This section looks for the share of Pb replaced by Sn at which PbF2 (fluorite) has a Young's modulus of 61.24 GPa. A deviation of 0.40 GPa is allowed. The calculations use PET-MAD-S 1.6 in UPET. Runs are possible only at the following settings: 0, 25, 50, 75 and 100 %.

I started at 0 %. This gives 67.96 GPa.

A value above the target at the end of the range leaves only one direction open. The run with 50 % comes next and gives 61.11 GPa.

This value is close enough to 61.24 GPa. No further runs are needed.

Interpolation between the runs suggests that 61.24 GPa is reached exactly at about 49.1 %.